## Dependence of the mean nearest-neighbour distance of Sr4CoCuN4 (C2/m) on the biaxial strain in the (001) plane

The aim is to find the biaxial strain in the (001) plane at which the mean nearest-neighbour distance of Sr4CoCuN4 (C2/m) reaches 2.088 Å, within 0.001 Å. Calculations with PET-MAD-S 1.6 in UPET 0.3.1 are used to answer this. Calculations are available only at the settings -0.5, 0, +0.5 and +1 %.

Starting at 0 %, the calculation produces 2.084 Å. At this stage the value was too low. It is known that stretching a crystal usually moves its atoms apart. The search therefore turned to +1 %, and the result was 2.091 Å. A linear estimate from the last two results places the target near +0.57 %. The closest setting that can be used is +0.5 %, and it yields 2.087 Å. That result is within the tolerance, and the search is complete after three runs.